Target: a mean nearest-neighbour distance of 2.317 Å for NiSi2 (fluorite), within 0.001 Å. The strain along [110] under uniaxial stress is varied in PET-MAD-S 1.6 runs with UPET. Settings are limited to -3, -2, -1 and 0 %.

A first run at -2 % yields 2.311 Å. Because stretching a crystal usually moves its atoms apart, a value that is too low points to -1 % as the next setting. It gives 2.317 Å. That is close enough to the target of 2.317 Å, and the search stops after two runs.